Calculations with PBEsol, run in the unnamed code, are used to locate the share of Sn replaced by Ge at which the lattice parameter a of Sn3N4 (I-43d) comes to 7.4246 Å, with a tolerance of 0.0300 Å. Calculations are available at 0, 66.7, 83.3 and 100 % and at no other settings.

A first calculation is made at 83.3 % and returns 6.9287 Å. With only one value, and that one below the target, the direction of the next step is not yet known. A run at 66.7 % is therefore added, giving 7.0249 Å.

The change was right in direction but too small. A run at 0 %, further along, yields 7.4281 Å. That is close enough to the target of 7.4246 Å, so no further run is needed. Between the calculated points, interpolation gives about 0.6 % as the setting for exactly 7.4246 Å.